## Dependence of the longitudinal speed of sound of SnSe (rock salt) on share of Sn replaced by Ca

Calculations with VASP at the r2SCAN level are used to find the share of Sn replaced by Ca at which SnSe (rock salt) has a longitudinal speed of sound of 4.34 km/s ± 0.06 km/s. No runs are provided outside the set 0, 25, 50, 75 and 100 %.

The search starts at 0 %, which gives 3.99 km/s. The search started at an end of the setting range. That run gave a value below the target, so the remaining candidates all lie on one side of it. 50 % is next and gives 4.37 km/s. This value meets the target within the tolerance, and the search is finished after two runs. Interpolation between runs places exactly 4.34 km/s at about 46.1 %.